## Finding the share of Sb replaced by P that gives GaSb (zinc blende) a chosen bulk modulus

This section searches for the share of Sb replaced by P that gives GaSb (zinc blende) a bulk modulus of 47 GPa, within 2 GPa, using PBE+D3 in CP2K. Calculations are available only at the following settings: 0, 25, 75 and 100 %.

The first run, at 75 %, gives 69 GPa. The value is too high. With only one run we cannot tell the direction, so we try 0 % next and get 48 GPa. The result is within the tolerance, which ends the search.